The question addressed here is which biaxial strain in the (0001) plane brings the band gap of CdBr2 (R-3m) to 2.34 eV, to within 0.01 eV, and it is answered by a series of LDA calculations with PySCF. The geometries entering the calculations had been obtained earlier by relaxation with rev-vdW-DF2. The setup permits computations at -1.2, 0, +1.2 and +2.4 %, and no further settings are included in the series.

The first run, at 0 %, gives 2.42 eV. Since the value is too high and a single point cannot indicate which way to proceed, a second run at +1.2 % follows. It gives 2.34 eV. Since this falls inside the tolerance, the search ends, after two runs in total.